A target mean nearest-neighbour distance of 2.5846 Å for Ti2TaSnSe8 (P2/m), within 0.0005 Å, is approached by varying the shear strain between [100] and [010], with each run computed using PBE+D3(BJ) in VASP 6.6.1. No settings other than 0, +1.12, +2.25 and +3.38 % were available for the calculations.

An initial run at +1.12 % yields 2.5816 Å. Since the value is too low and its dependence on the setting is not yet known, a run at +3.38 % is added, giving 2.5755 Å. From a straight line through the two most recent results, the target is expected at about 0.0 %. At 0 %, the nearest available setting, 2.5848 Å is obtained. The target of 2.5846 Å is thus met within the tolerance, and no further runs were required.